The target is a volume per atom of 11.147 Å³ for ZrHf3O8 (I-42m), within 0.040 Å³. The corresponding share of Hf replaced by Ti is located by a sequence of r2SCAN calculations in the unnamed code. The set of settings at which runs are possible is limited to 0, 33.3, 66.7 and 100 %.

A first calculation at 66.7 % gives 10.683 Å³.

The first result lies below the target, but the direction in which to proceed cannot be inferred from one run. At 33.3 %, the value is 10.953 Å³.

Linear estimation from the last two results places the target near 9 %. The closest setting available is 0 %, where the value is 11.146 Å³.

The result is within the tolerance, so the search is complete after three runs.